Calculations with LDA in VASP were made, one candidate at a time, to find which of 14 crystals of space group F-43m reached a Fermi velocity of 7.5 ×10⁵ m/s, within 0.3 ×10⁵ m/s. The volume per atom of each candidate was already known from earlier calculations and is listed below.

| candidate | volume per atom (Å³) |
|---|---|
| InAgAuPd | 16.54 |
| CuAgAuSn | 16.59 |
| TaMnAlPt | 14.06 |
| NiAg2Sn | 15.64 |
| AlNiWMo | 13.71 |
| FeCoRuSi | 11.35 |
| InCoCuAu | 14.07 |
| LiGaAuPt | 14.58 |
| MnAgPtGe | 14.85 |
| InNi2Au | 14.06 |
| NbVMo2 | 14.92 |
| TiNbMo2 | 15.47 |
| CuAgPdSn | 15.45 |
| LiCdAuSn | 18.23 |

For crystals of space group F-43m, a larger volume per atom had mostly coincided with a higher Fermi velocity in earlier results, so candidates were selected with this in mind. Starting with AlNiWMo, the Fermi velocity was found to be 3.1 ×10⁵ m/s. The value fell short of the target, and InAgAuPd, whose volume per atom of 16.54 Å³ was larger, was calculated next. It gave 11.7 ×10⁵ m/s. A linear estimate from the last two results put the target near a volume per atom of 15.16 Å³. The closest remaining candidate was NbVMo2 (14.92 Å³), which gave 6.7 ×10⁵ m/s. The last two results, joined by a straight line, pointed to a volume per atom of about 15.18 Å³. The nearest remaining candidate, CuAgPdSn with 15.45 Å³, gave 10.6 ×10⁵ m/s. No candidate was found to meet the requirement. From the computed values and the search rule, the volume per atom of the wanted crystal was expected to lie between 14.92 Å³ and 15.45 Å³. None of the candidates not yet calculated fell there. The best result remained 6.7 ×10⁵ m/s, obtained for NbVMo2, after four runs in total.